The aim is the biaxial strain in the (001) plane that brings the density of CoNiSi4 (P4/mmm) to 5.147 g/cm³, within 0.010 g/cm³. Calculations with PET-MAD-S 1.6 in UPET 0.3.1 answer this. Runs exist for -2, -1, 0, +1 and +2 % and for no other setting.

The first run, at 0 %, gives 5.032 g/cm³. The value so far is too low. Since stretching a crystal usually lowers its density, the next setting is −1 %, which gives 5.089 g/cm³. From a straight line through the last two results, the target lies at about −2.0 %. We run at −2 %, the nearest setting available, and obtain 5.147 g/cm³. This is within tolerance of the target, and the search ends.